At which pressure does the density of MnGaCo2 (Heusler) come to 8.86 g/cm³, within 0.03 g/cm³? This is found out here by a series of calculations with MACE-MPA-0, carried out in MACE. The choice of settings is limited, since a run can be set up only at 0, 4, 8 and 12 GPa.

A value of 8.50 g/cm³ is found in the first run, which is made at 0 GPa. A value that is too low has been obtained. As pressure raises the density, the next run is made at 4 GPa. This run yields 8.69 g/cm³. If a straight line is drawn through the last two results, the target is reached at about 7.6 GPa. The run is made at the nearest available setting, 8 GPa, and gives 8.87 g/cm³. This is within the tolerance, so the search is complete.